## Finding a crystal with a chosen ionisation energy among films with (11-20) faces that contain sulfur

This search looks among 12 films with (11-20) faces that contain sulfur for one whose ionisation energy is 3.648 eV within 0.070 eV, calculating candidates one by one with PBEsol in GPAW.

Earlier calculations provide the mean nearest-neighbour distance for every candidate, as summarised below.

| candidate | crystal structure | film | mean nearest-neighbour distance (Å) |
|---|---|---|---|
| KBiS2(11-20) | R-3m | 10.2 Å | 2.80 |
| CrCdTeS(11-20) | P3m1 | 3.8 Å | 2.53 |
| InTlS2(11-20) | P6_3/mmc | 3.8 Å | 2.64 |
| ZnS(11-20) | P6_3mc | 7.6 Å | 2.26 |
| CdHgS2(11-20) | R3m | 8.3 Å | 2.47 |
| LiAlS2(11-20) | R3m | 11.3 Å | 2.23 |
| ZnHgSeS(11-20) | R3m | 8.1 Å | 2.37 |
| Cd2TeS(11-20) | R3m | 6.5 Å | 2.55 |
| Zn2SeS(11-20) | P3m1 | 5.8 Å | 2.30 |
| CsLiS(11-20) | P6_3/mmc | 8.5 Å | 2.62 |
| GeSnSeS(11-20) | R3m | 8.0 Å | 2.53 |
| Pb2TeS(11-20) | R-3m | 8.7 Å | 2.81 |

Among films with (11-20) faces that contain sulfur, a larger mean nearest-neighbour distance has mostly gone with a lower ionisation energy in earlier results, which helped direct the search.

The first calculation, for CrCdTeS(11-20), yields 4.308 eV.

The value exceeds the target, so the next candidate has a larger mean nearest-neighbour distance. This is CsLiS(11-20), with 2.62 Å, and it gives 3.695 eV.

The search thus ends with this crystal as the one that was sought.